To see where the c-axis lattice thermal conductivity at 300 K of B (R-3m) comes to 168 W/(m K) within 1 W/(m K), I varied the biaxial strain in the (10-10) plane and calculated each case with PBEsol in VASP. Any run I do has to be at one of -2.4, -1.6, -0.8 and 0 %, as no other settings are possible.

My first run, at 0 %, gave 165 W/(m K). The value from my first run was too low, and that run had used the last setting available in that direction. That left one side only, so I tried -0.8 % and got 170 W/(m K). I ended without a setting that works. -0.8 % and 0 % are adjacent settings whose results bracket 168 W/(m K), yet both miss the tolerance. -0.8 % comes closest at 170 W/(m K), and interpolating linearly puts the target near -0.48 %.